Progress on adjusting thickness of a film with (110) faces to bring the minimum direct gap of InSb (zinc blende) to a target value

We want to find the thickness of a film with (110) faces at which the minimum direct gap of InSb (zinc blende) comes to 1.37 eV, to within 0.04 eV, using PBE+D3 calculations in SIESTA 5.4.2. The available settings are 4.7, 7, 9.4 and 11.7 Å, and any answer must come from this list.

At 7 Å, the starting point, the result is 0.84 eV.

The result falls short of the target, but one run alone cannot show which way to move. We therefore ran 4.7 Å, which gives 1.38 eV.

This lies close enough to the target value of 1.37 eV, so no further runs are needed.